The aim is to find the biaxial strain in the (11-20) plane that brings the volume per atom of Li8PbO6 (R-3) to 9.17 Å³, to within 0.02 Å³. Calculations use PBEsol in SIESTA. Runs can only be done at -3, -2, -1 and 0 %.

We start at 0 % and obtain 9.52 Å³. The value so far is too high. Since stretching a crystal usually gives it more volume, the next run uses -2 %, which gives 9.28 Å³.

From a straight line through the two latest results, the target should lie near -2.9 %. The closest setting, -3 %, gives 9.17 Å³. The target of 9.17 Å³ is thus met within the tolerance after three runs.